The aim of this search is to identify, among 8 sulfur-doped crystals, one whose change in volume per atom equals 3.512 % to within 0.200 %. Each candidate was calculated individually with MACE 0.3.16 at the MACE-MPA-0+D3(BJ) level.

The following table lists, for each candidate, the distance to the site's neighbours established in earlier calculations.

| candidate | crystal structure | defect | mean distance to neighbours (Å) |
|---|---|---|---|
| Rb2MoO4 | C2/m | S-doped, cell of 28 atoms | 2.224 |
| CsCl | rock salt | S-doped, cell of 32 atoms | 3.388 |
| Mg2VO3 | Immm | S-doped, cell of 36 atoms | 2.349 |
| LiCl | rock salt | S-doped, cell of 54 atoms | 2.374 |
| ZrCdN2 | R-3m | S-doped, cell of 28 atoms | 2.616 |
| Sr3Al2O6 | I4/mmm | S-doped, cell of 44 atoms | 2.196 |
| SbSeI | Pnma | S-doped, cell of 24 atoms | 2.650 |
| As2Se3 | C2/m | S-doped, cell of 30 atoms | 2.523 |

Among sulfur-doped crystals, a larger distance to the site's neighbours has in earlier results mostly gone with a smaller change in volume per atom. The selection of candidates was guided accordingly.

Starting with S-doped As2Se3, the calculated change in volume per atom is -0.512 %. Since the result is too low, a candidate with a smaller distance to the site's neighbours was selected, namely S-doped Sr3Al2O6 (2.196 Å), which gives 3.477 %. The search thus ends with this crystal, whose value agrees with the target of 3.512 % within the tolerance.